How the electron affinity of AgBP2S6 (single layer) depends on biaxial strain in its plane: status of the search

This part concerns AgBP2S6 (single layer). Using PBE0@PBE calculations in GPAW 26.7.0, I search for the biaxial strain in its plane at which its electron affinity is 3.787 eV, give or take 0.010 eV. For the structures I used geometries previously relaxed with PBE. I can only run calculations at the following settings: -1.5, -0.75, 0, +0.75 and +1.5 %.

My first calculation was at +1.5 %. The result is 3.904 eV. Since the first value, taken at one end of the available settings, was too high, the remaining candidates all lie on a single side. Next comes +0.75 %, and it gives 3.849 eV. A straight line through the last two runs reaches the target at about -0.10 %. The nearest available setting is 0 %, which gives 3.793 eV. This meets the target within the tolerance, so I concluded the search after three runs.